This entry searches 13 crystals of four elements for one whose effective electron mass is 0.376 mₑ to within 0.040 mₑ. Candidates are calculated one after another with PBE, using VASP 6.6.1. The following table gives, for each candidate, the minimum direct gap obtained in earlier calculations.

<table>
<tr><th>candidate</th><th>minimum direct gap (eV)</th></tr>
<tr><td>Cs2Au2Br5Cl (Fmm2)</td><td>0.817</td></tr>
<tr><td>Ba2SrTi3O9 (P-3m1)</td><td>1.946</td></tr>
<tr><td>YAlIn2N4 (Pm)</td><td>0.910</td></tr>
<tr><td>KSbN2O8 (R-3)</td><td>2.277</td></tr>
<tr><td>LaMg2NbO6 (C2/m)</td><td>3.135</td></tr>
<tr><td>Al2Ga6P7N (Pm)</td><td>0.749</td></tr>
<tr><td>TiCu2WO6 (R3)</td><td>0.559</td></tr>
<tr><td>KLaSn2O6 (P4/mmm)</td><td>1.673</td></tr>
<tr><td>Li2Nb2CdO7 (I4/mmm)</td><td>2.212</td></tr>
<tr><td>Sc2AlIn3N6 (P2/m)</td><td>0.964</td></tr>
<tr><td>LiScN2O7 (C2)</td><td>2.281</td></tr>
<tr><td>Sr7CaTi8O24 (Pm-3m)</td><td>1.810</td></tr>
<tr><td>Tl3BiSbCl9 (P3m1)</td><td>2.762</td></tr>
</table>

Earlier results for crystals of four elements show that those with a larger minimum direct gap mostly have a larger effective electron mass, and this guides the choice of candidates.

The search opens with Sc2AlIn3N6, for which the result is 0.121 mₑ.

Since the result lies below the target, the next candidate should have a larger minimum direct gap. The crystal KLaSn2O6, with 1.673 eV, gives 0.190 mₑ.

The value is too low, which points to a larger minimum direct gap. The next choice, Ba2SrTi3O9 at 1.946 eV, yields 0.591 mₑ.

Following a straight line through the last two results, the target should lie at a minimum direct gap of about 1.800 eV. The nearest candidate still available is Sr7CaTi8O24, with 1.810 eV, and it gives 0.572 mₑ.

After four runs, the closest result remains that of KLaSn2O6, at 0.190 mₑ. The search rule and the values obtained so far indicate that the wanted crystal has a minimum direct gap between 1.673 eV and 1.810 eV, and as no untried candidate lies in that range, the search ends without a match.